Screening crystals that contain cadmium by band gap

Among 11 crystals that contain cadmium, we want one with a band gap of 1.40 eV, give or take 0.10 eV. The calculations use PBE+D3(BJ) in Quantum ESPRESSO and treat one candidate per run.

The table below lists the formation energy of every candidate, as known from earlier calculations.

| candidate | structure | formation energy (eV/atom) |
|---|---|---|
| Zn3CdBr2Cl6 | P3m1 | −1.159 |
| Cd3HgBr3Cl5 | Cm | −1.017 |
| SrCdAsCl | Pmm2 | −1.122 |
| CdBr2 | R-3m | −1.083 |
| CdGeCl2O2 | Pmm2 | −1.143 |
| SrCdAsBr | Pmm2 | −0.968 |
| CdAsTe3 | C2/m | 0.027 |
| Cd3SeS2 | P-3m1 | −0.577 |
| CdHgI4 | P-4m2 | −0.700 |
| CdBr2 | P-3m1 | −1.074 |
| CdPbSe2 | P-6m2 | −0.251 |

For crystals that contain cadmium, earlier results suggest that the band gap is mostly smaller when the formation energy is higher. The choice of candidates follows this trend. We start with CdPbSe2, which gives 0.00 eV. Since the value is too low, we pick CdHgI4, whose formation energy is lower at −0.700 eV/atom. The calculation gives 1.43 eV. This is the crystal the search was looking for.